**Matching a wanted maximum zone-centre phonon frequency without LO shift within a set of crystals that contain silver**

We search 14 crystals that contain silver for a maximum zone-centre phonon frequency without LO shift of 214 cm⁻¹, within 30 cm⁻¹, running CHGNet 0.3.0 in the chgnet package for one candidate at a time. From earlier calculations, the mean nearest-neighbour distance of each candidate is already known:

```
candidate         structure  mean nearest-neighbour distance (Å)
ZnAg3            Cu3Au type                                 2.90
Ag3Au            Cu3Au type                                 2.94
VInAg2O5               P4mm                                 2.09
TiAg                 P4/nmm                                 2.85
MgAg3            Cu3Au type                                 2.95
NbInAg2O5              P4mm                                 2.12
TaAgO3     cubic perovskite                                 2.17
ZnAg              CsCl type                                 2.76
ScAg              CsCl type                                 2.98
AgSn2SbO6                R3                                 2.07
ScInAg2             Heusler                                 2.95
Ag3Hg            Cu3Au type                                 3.00
Hf2AgSbO6                R3                                 2.06
InAg2SbO5              P4mm                                 2.15
```

Earlier results for crystals that contain silver show that those with a larger mean nearest-neighbour distance mostly have a lower maximum zone-centre phonon frequency without LO shift. We use this to guide the choice.

First up is ScAg, which gives 103 cm⁻¹.

The result is below the target, which points to a crystal with a smaller mean nearest-neighbour distance. For TiAg, with a mean nearest-neighbour distance of 2.85 Å, the value obtained is 228 cm⁻¹.

That matches the target within the tolerance. This crystal is the one we were looking for.